# Finding the pressure that gives KCl (rock salt) the wanted maximum zone-centre phonon frequency without LO shift

This section looks for the pressure that brings the maximum zone-centre phonon frequency without LO shift of KCl (rock salt) to 157.56 cm⁻¹ within 5.00 cm⁻¹. Each run is a MACE-MPA-0 calculation in MACE 0.3.16. Runs can only be done at the following settings: 0, 2, 4 and 8 GPa.

Our starting point is 8 GPa, with a result of 217.14 cm⁻¹.

The first run used the setting at one end of the range, and its result was already too high. That leaves only the settings on one side, so the next run uses 4 GPa, which gives 180.08 cm⁻¹.

Fitting a straight line to the last two points gives about 1.6 GPa. The closest setting we can use is 2 GPa, with a result of 155.67 cm⁻¹.

This value is close enough to the target, and we stop after three runs.